I looked for the biaxial strain in the (001) plane at which the density of CoNi2B3 (Amm2) reaches 7.050 g/cm³, within 0.010 g/cm³, by calculating it with PBE in the unnamed plane-wave code. Only 0, +1, +2 and +3 % can be used as settings.

A first run at 0 % results in 7.234 g/cm³. The value so far is too high. Since stretching a crystal usually lowers its density, I moved to +1 %, which gave 7.145 g/cm³. Drawing a straight line through the two most recent results puts the target at roughly +2.1 %. The nearest setting I can use is +2 %. It gives 7.056 g/cm³. This falls within the tolerance, which ends the search after three runs.